Using PBEsol in Quantum ESPRESSO, we look for the thickness of a film with (11-20) faces at which ZrHfN2 (P-6m2) reaches a density of states near the Fermi level of 0.539 states/eV per atom, allowing 0.007 states/eV per atom either way. Runs can only be done at the following settings: 4.7, 6.3, 7.9 and 9.4 Å.

At 9.4 Å, the first calculation gives 0.510 states/eV per atom. The first run already used the setting at one end of the range, and the result came out too low. That leaves only the settings on one side, so the next run uses 6.3 Å, which gives 0.581 states/eV per atom. Since the target falls between 6.3 Å and 9.4 Å, the next run is at 7.9 Å, in between. The result is 0.542 states/eV per atom. That lands within the tolerance, so we are done after three runs.